Among 13 crystals of three elements, the search is for a crystal with a refractive index of 2.497, within 0.060, and the candidates are taken one by one and calculated with PBEsol using the unnamed plane-wave code. As a starting point, the table below collects the band gap of each candidate, as obtained in earlier calculations.

```
candidate,structure,band gap (eV)
Al3AsP2,Imm2,1.34
Cs2PtF6,Fm-3m,2.80
AlGa2N3,Cmc2_1,2.64
Hf3GeO8,Immm,2.25
BaTiO3,R-3,3.58
MgZn4S5,I-4m2,2.25
TiGeO3,P4mm,1.55
Y3InO6,Pc,3.61
CsCaBr3,P6_3/mmc,4.11
TiSiC2,R3m,1.22
Sr2ClF3,R3m,5.90
VGa3O7,R3m,3.35
AlGa5N6,R3,2.23
```

Previous results for crystals of three elements suggest an opposing trend: where the band gap is larger, the refractive index is mostly lower, and the search draws on this.

1. The search begins with Al3AsP2, whose refractive index comes out as 2.949.
2. Since this is too high, a crystal with a larger band gap is taken next: Hf3GeO8, with a band gap of 2.25 eV, which gives 2.197.
3. From a straight line through the last two results, the target should correspond to a band gap of roughly 1.89 eV, and the nearest remaining candidate, TiGeO3 with 1.55 eV, gives 2.509.

The search therefore ends with this crystal, which matches the target of 2.497 after three runs.